**Finding the pressure that gives Cd3Te2Se (Imm2) a desired mean nearest-neighbour distance**

This section seeks the pressure at which Cd3Te2Se (Imm2) attains a mean nearest-neighbour distance of 2.58 Å, to within 0.01 Å, using PBEsol as implemented in GPAW. Calculations are available only at 0, 2, 4 and 8 GPa, so the answer can be given only in terms of these settings.

A first calculation at 4 GPa gives a value of 2.63 Å.
The value obtained so far is too high, and since pressure usually brings the atoms closer together, the next run was placed at 8 GPa, which gave 2.58 Å.
This falls within the tolerance around the target of 2.58 Å, so the search closes after two runs.